Strain normal to the plane of Cd2TeSe (R3m) as a function of biaxial strain in the (0001) plane

At which biaxial strain in the (0001) plane does the strain normal to the plane of Cd2TeSe (R3m) reach −1.438 %, within 0.300 %? We answer this with PET-OMat-S+D3(BJ) calculations in UPET. Only the settings -3, -1.5, +1.5 and +3 % are available for runs.

A first run at −3 % yields 2.667 %.

The value so far is too high. Since a crystal that is stretched in a plane usually gets thinner across it, the next setting is +1.5 %, which gives −1.332 %. The search ends at +1.5 % with −1.332 %, matching −1.438 %, after two runs.